This report covers a search among 9 crystals of space group P3m1 for a bulk modulus of 42 GPa within 8 GPa. Each candidate is calculated separately with MACE-MPA-0 in MACE. Earlier calculations give the following values of mean nearest-neighbour distance for the candidates.

\begin{tabular}{lr}
\hline
candidate & mean nearest-neighbour distance (Å) \\
\hline
TiRuMo2N4 & 2.130 \\
Si5Ge5Sn2 & 2.454 \\
NbWC & 2.142 \\
GaInSb2 & 2.741 \\
Hf3Ta3Al2C4 & 2.338 \\
TaNb3N4 & 1.967 \\
Ta3Nb4VC4 & 2.173 \\
ZrHfSnO6 & 2.206 \\
VGaGeC & 2.152 \\
\hline
\end{tabular}

Guiding rule, from earlier results for crystals of space group P3m1: the mean nearest-neighbour distance and the bulk modulus mostly move in opposite directions, so a larger mean nearest-neighbour distance points to a lower bulk modulus.

The search begins with Hf3Ta3Al2C4, for which the result is 189 GPa. Above target. The next candidate, GaInSb2, has a larger mean nearest-neighbour distance of 2.741 Å and returns 44 GPa. The search ends here with this crystal. Total: two runs.